**Locating the pressure at which AlBAsN (R3m) attains a target volume per atom**

Using UPET at the PET-OMat-S level, we search for the pressure at which AlBAsN (R3m) attains a volume per atom of 12.187 Å³, to within 0.020 Å³. No settings other than 0, 2, 4 and 6 GPa were included in the calculations.

The search begins at 4 GPa, where the value is 12.344 Å³.

The result to date is too high. It is established that pressure lowers the volume per atom, so the search continues with 6 GPa, for which a value of 12.191 Å³ is obtained. As this matches 12.187 Å³ within the tolerance, the procedure is complete after two runs.